Target: an effective electron mass of 0.31 mₑ, within 0.02 mₑ. The candidates are 10 crystals of space group P-3m1. Their effective electron mass is calculated one by one with AM05 in VASP. For each candidate, the band gap is known from previous calculations. The table collects these values.

| candidate | band gap (eV) |
|---|---|
| Ba2SrCaNb2O9 | 2.9 |
| BaSrCa2Nb2O9 | 3.1 |
| ScGaCu2O4 | 1.1 |
| SrCa3Nb2O9 | 3.0 |
| ScAlCu2O4 | 1.9 |
| AlGaCu2O4 | 1.4 |
| Sc3C2Cl | 0.4 |
| AlInCu2O4 | 0.7 |
| GaInCu2O4 | 0.5 |
| Cs2PtC2 | 1.2 |

The candidates are crystals of space group P-3m1. For such crystals of space group P-3m1, earlier results link a larger band gap with a larger effective electron mass in most cases. The choice relies on this link.

The search starts with SrCa3Nb2O9. The result is 0.88 mₑ.

Too high. The next pick is Sc3C2Cl, whose band gap is smaller, at 0.4 eV. The result is 0.32 mₑ.

This crystal is the one sought. The search ends.